Using VASP with PBEsol, we search for the pressure at which the transverse speed of sound of Ir (fcc) equals 3.40 km/s within 0.01 km/s. Calculations can only be run at the following settings: 0, 4, 8 and 12 GPa.

We start at 0 GPa, which gives 3.28 km/s. At the extreme setting the value is too low. With no setting further out to try, the search has to continue on the opposite side, and 8 GPa is the next candidate. Its result is 3.36 km/s.

A linear estimate from the last two runs puts the target at about 12.0 GPa. The nearest setting we can use is 12 GPa, giving 3.40 km/s. This is within the tolerance, so the search stops here.